### Setting the volume per atom of SiGe5 (Imm2) by varying the biaxial strain in the (001) plane

At which biaxial strain in the (001) plane does the volume per atom of SiGe5 (Imm2) come to 21.39 Å³, within 0.03 Å³? This question is answered here with LDA calculations in CP2K. Only the settings -0.75, 0, +0.75 and +1.5 % were available for the runs.

A first run was made at +0.75 % and gave 21.61 Å³. It is known that stretching a crystal usually gives it more volume. As the current value was too high, this pointed towards -0.75 %, and that run returned 21.20 Å³. According to a straight line through the last two points, the target lies at about -0.05 %. The nearest setting that can be used is 0 %, which gives 21.41 Å³. As this falls within the allowed deviation from 21.39 Å³, the search stopped here, having taken three runs in total.